We search for the strain along [110] under uniaxial stress that brings the density of MnSi (P2_13) to 5.920 g/cm³ ± 0.007 g/cm³. All runs use PBE in GPAW 26.7.0. The available settings are 0, +1, +2 and +3 %. No other settings can be run.

The first run, at 0 %, gives 5.938 g/cm³. The value so far is too high. Since stretching a crystal usually lowers its density, the next setting is +2 %. It gives 5.872 g/cm³.

A linear estimate from the last two runs puts the target near +0.5 %. We run at +1 %, the closest setting, and get 5.905 g/cm³. The search ends without a match. The target of 5.920 g/cm³ sits between the results for 0 % and +1 %. These settings are adjacent, and neither result is close enough. The best is +1 %, giving 5.905 g/cm³. Interpolating linearly gives an estimate of about +0.5 %.